### Finding the biaxial strain in the (0001) plane that gives ReMoSe2S2 (P-6m2) the wanted density of states near the Fermi level

To find out at which biaxial strain in the (0001) plane the density of states near the Fermi level of ReMoSe2S2 (P-6m2) equals 0.45 states/eV per atom within 0.01 states/eV per atom, a series of PBE runs was made in GPAW. The structures used here come from an earlier relaxation with r2SCAN+D3(BJ). Keep in mind that results exist only at -1, -0.5, 0, +0.5 and +1 %.

The first run, at 0 %, gives 0.48 states/eV per atom.

The target is lower than that, but one point isn't enough to know which way to go. A run at +0.5 % gives 0.52 states/eV per atom.

Going by a straight line through the last two runs, the target should be at about −0.37 %. Running at the nearest setting, −0.5 %, gives 0.44 states/eV per atom.

This is close enough to the target of 0.45 states/eV per atom, and the search ends after three runs.